We look for the biaxial strain in the (010) plane that brings the volume per atom of Ti2TaNbSi4 (Pmmm) to 15.546 Å³, within 0.030 Å³, using PBE calculations in SIESTA. Runs are possible only at the following settings: -1.6, -0.8, 0, +0.8 and +1.6 %.

A first run at 0 % yields 15.427 Å³. +1.6 % is chosen next, because the value is too low and stretching a crystal usually gives it more volume. It gives 15.694 Å³. A linear estimate from the last two runs gives about +0.71 %. The next run uses the nearest setting, +0.8 %, and gives 15.563 Å³. The result is close enough to 15.546 Å³, and the search is complete after three runs.